The task: among 11 crystals that contain magnesium, find one with a band gap of 2.07 eV, within 0.10 eV. Each candidate is calculated in turn with GLLB-SC in GPAW. Structure relaxation was done separately, with PBE.

The table lists the known mean atomic mass of each candidate:

\begin{tabular}{lrr}
\hline
candidate & structure & mean atomic mass (u) \\
\hline
MgZnCdHgTe4 & I-4 & 114.14 \\
BaSrMg4Bi4 & P-3m1 & 115.81 \\
MgZnO2 & Cm & 30.42 \\
MgZnCd2Te3Se & Pm & 97.03 \\
MgZn2CdSe4 & P-42m & 72.92 \\
MgSnPb4Se4S2 & P2/m & 112.65 \\
MgHg3SeS3 & Pm & 100.15 \\
Mg2Cd2TeSe3 & Pmm2 & 79.74 \\
MgAlGaO4 & Imma & 26.43 \\
Mg2Cd2Te3Se & Pmm2 & 91.90 \\
MgZn5S6 & Cm & 45.30 \\
\hline
\end{tabular}

Earlier results for crystals that contain magnesium show a trend. Those with a higher mean atomic mass mostly have a smaller band gap. This guides the choice.

The first candidate is BaSrMg4Bi4. Its band gap comes out at 1.32 eV.

Too low. We move to a lower mean atomic mass and pick MgHg3SeS3 (100.15 u). The result is 0.72 eV.

MgHg3SeS3 did not follow the trend. Its result lies further from the target. Clearly mean atomic mass is only part of the picture. The search goes on. As the last result is too low, we move to MgZn2CdSe4, whose mean atomic mass is lower at 72.92 u, and obtain 2.38 eV.

A straight line through the last two results puts the target at a mean atomic mass of about 78.01 u. Of those left, Mg2Cd2TeSe3 comes nearest, at 79.74 u. It gives 2.10 eV.

Close enough. This is the crystal with a result near 2.07 eV, and no more candidates are needed.